At which shear strain between [110] and [001] does the Fermi velocity of Sn (I4_1/amd) come to 12.778 ×10⁵ m/s, within 0.020 ×10⁵ m/s? Calculations with PBEsol in GPAW answer this. The accessible settings are limited to 0, +2.25, +4.5 and +6.75 %.

The first run, at 0 %, gives 12.902 ×10⁵ m/s.
The extreme setting used first gave a value above the target, so the search continues on one side only, with +4.5 %. The result is 12.733 ×10⁵ m/s.
From a straight line through the two latest results, the target falls at roughly +3.3 %. The closest available setting is +2.25 %. It yields 12.839 ×10⁵ m/s.
The results for the adjacent settings +2.25 % and +4.5 % enclose 12.778 ×10⁵ m/s, yet each lies outside the tolerance. The closest result belongs to +4.5 % and amounts to 12.733 ×10⁵ m/s. Joining the two results by a straight line gives an estimate of about +3.5 % for the target.